The aim is to find, among 10 crystals of space group Immm, a crystal with a formation energy of -0.380 eV/atom, to within 0.060 eV/atom. Each candidate is calculated in turn with PBE in GPAW 26.7.0.

For each candidate, the mean nearest-neighbour distance is already known from earlier calculations:

| candidate | mean nearest-neighbour distance (Å) |
|---|---|
| YSc2N3 | 2.274 |
| CrGa4 | 2.516 |
| Ru2MoSi6 | 2.491 |
| SiSn3O8 | 1.924 |
| ZrTiGe2S8 | 2.394 |
| Ge3SnO8 | 1.923 |
| HgPb2Se3 | 2.962 |
| CoIr2Si6 | 2.364 |
| Zr2InN3 | 2.306 |
| Hf2SiGeO8 | 1.893 |

Among crystals of space group Immm, a larger mean nearest-neighbour distance has mostly gone with a higher formation energy in earlier results. This guides which candidate I try next. The first candidate is Zr2InN3, and its formation energy comes out as -0.896 eV/atom. Since the value falls short, I move to a larger mean nearest-neighbour distance and choose Ru2MoSi6 (2.491 Å). The result is -0.340 eV/atom. It matches the target of -0.380 eV/atom, and I stop after two runs.